# Thickness of a film with (10-10) faces needed for a target mean nearest-neighbour distance in Al3Pt2 (P-3m1)

Target: a mean nearest-neighbour distance of 2.482 Å for Al3Pt2 (P-3m1), within 0.001 Å. Setting varied: thickness of a film with (10-10) faces. Method: r2SCAN+D3(BJ)-ATM in the unnamed code. Values are available at 3.6, 7.3, 10.9 and 14.6 Å. Other settings have no entries.

At 3.6 Å, the first run gives 2.457 Å. The first run used a setting at one end of the range. Its result was too low. Only settings on one side are left. The next run uses 10.9 Å and gives 2.474 Å.

Still short of the target. We continue in the same direction to 14.6 Å, which gives 2.482 Å. That is within the tolerance. In total the search took three runs.